# Matching a desired work function across films with (110) faces that contain ruthenium

The aim was to identify, among 13 films with (110) faces that contain ruthenium, a crystal whose work function is 4.48 eV to within 0.03 eV, with each candidate calculated in turn by r2SCAN in the unnamed plane-wave code.

For each candidate, the table below gives the mean nearest-neighbour distance obtained in earlier calculations.

| candidate | crystal structure | film | mean nearest-neighbour distance (Å) |
|---|---|---|---|
| Al6Ni5Ru5Si4(110) | – | 10 Å, Si at the surface | 2.46 |
| ZrRu(110) | CsCl type | 4.6 Å | 2.64 |
| Ru2Mo(110) | C2/m | 5.2 Å | 2.46 |
| TaNbRu2(110) | P4/mmm | 6.5 Å | 2.65 |
| Co2Ir7Ru5Si14(110) | – | 15 Å, Co at the surface | 2.44 |
| Al5CoRu4(110) | P4/mmm | 6.3 Å | 2.53 |
| Al5Ni2PtRu2(110) | P4/mmm | 4.3 Å | 2.48 |
| TiNbIrRu(110) | – | 9 Å, Ir at the surface | 2.63 |
| Ru(110) | fcc | 4.0 Å | 2.49 |
| TiNbRu2(110) | – | 9 Å, Ru at the surface | 2.61 |
| RuSi(110) | CsCl type | 10.2 Å | 2.47 |
| NbRuSb(110) | half-Heusler | 6.6 Å | 2.58 |
| Al2RhRu(110) | P4/mmm | 4.2 Å | 2.53 |

For films with (110) faces that contain ruthenium, earlier results indicate that the work function is mostly smaller where the mean nearest-neighbour distance is larger. We use this to guide the choice. For the first candidate, RuSi(110), the calculation gives 4.99 eV. With the result above the target, we turned to TiNbRu2(110), whose mean nearest-neighbour distance of 2.61 Å is larger, and found 4.48 eV. Since this lies within the tolerance, this crystal is the one that was looked for, and two runs were needed in all.